This search looks for the thickness of a film with (110) faces at which the electron affinity of AlP (zinc blende) equals 3.17 eV within 0.04 eV. Each run is an r2SCAN0 calculation in the unnamed code. Before these calculations, I relaxed the crystal structures with PBEsol. Calculations can be run at 3.9, 7.7, 11.6 and 15.5 Å, but not at values in between or beyond these.

My first run is at 15.5 Å and gives 4.02 eV.

Because the first run, at the end of the range, gave a value that was too high, I could only move in one direction. I chose 11.6 Å and obtained 3.99 eV.

The direction was right, but the step fell short, so the next run is at 7.7 Å. It yields 3.87 eV.

Still short of the target, I go further in the same direction, to 3.9 Å, which gives 3.16 eV.

The search is complete after four runs, as the result falls within the tolerance.